For GaAs (zinc blende), the thickness of a film with (110) faces is sought at which the minimum direct gap amounts to 0.57 eV, with a tolerance of 0.05 eV. Calculations with PBE in GPAW 26.7.0 serve to find it. The settings open to calculation are restricted to 4.1, 10.2, 16.3 and 22.4 Å.

The first run, at 4.1 Å, gives 1.74 eV. The first run was made at the outermost setting available, and the value it gave lies above the target. Only settings on one side therefore remain, and the next run is made at 10.2 Å, which gives 0.93 eV. The direction of the last step was correct, but its size was too small. At 16.3 Å, further along, 0.71 eV is obtained. A further step in the same direction is needed, and the run at 22.4 Å gives 0.58 eV. The deviation from the target of 0.57 eV is within the tolerance, so the search stops here, after four runs in all.